We want to find the shear strain between [1-100] and [0001] at which TiMoN2 (P6_3/mmc) has a mean nearest-neighbour distance of 2.127 Å, within 0.001 Å. To find it, we use calculations with PBEsol, carried out in VASP. Calculations are available only at the following settings: 0, +0.75, +1.5 and +2.25 %.

Our starting point is 0 %, which gives 2.138 Å.

Since the first run already sat at one end of the range of settings and its value was too high, the remaining candidates all lie on one side of it. Of these, +1.5 % comes next, and it gives 2.127 Å.

With this, the target of 2.127 Å is met within the tolerance, and the search is complete.